Selection of a crystal from crystals of two elements by its maximum zone-centre phonon frequency without LO shift

Which of 10 crystals of two elements reaches a maximum zone-centre phonon frequency without LO shift of 214 cm⁻¹? A deviation of up to 4 cm⁻¹ is accepted. The candidates are calculated one after the other, using SevenNet-l3i5 in SevenNet 0.13.0. Known values of the volume per atom from earlier calculations are listed for all candidates.

| candidate | structure | volume per atom (Å³) |
|---|---|---|
| FePt3 | Cu3Au type | 14.797 |
| Co5Pd | P4/mmm | 11.865 |
| Ir3Si | Cu3Au type | 14.017 |
| ZrHf | R-3m | 22.971 |
| NiCu | P4/mmm | 11.230 |
| PdPt2 | CdI2 type | 15.617 |
| TiCu | R-3m | 14.932 |
| GaFe3 | Cu3Au type | 12.193 |
| Co5Rh | C2/m | 11.429 |
| Ni2Pd | Immm | 12.534 |

Earlier results cover crystals of two elements. Within this group, the maximum zone-centre phonon frequency without LO shift is mostly lower when the volume per atom is larger. This trend guides the next choice.

FePt3 is calculated first. It gives 189 cm⁻¹.

Too low. The next pick is Ir3Si, whose volume per atom is smaller, at 14.017 Å³. It gives 172 cm⁻¹.

The step to Ir3Si went the wrong way. The volume per atom is therefore not the only factor. Since the value is too low, Co5Rh follows. Its volume per atom of 11.429 Å³ is smaller. The calculation gives 289 cm⁻¹.

Linear estimate: volume per atom of about 13.088 Å³. Nearest remaining candidate: Ni2Pd, at 12.534 Å³. Result: 215 cm⁻¹.

The tolerance is met. This crystal is the result of the search.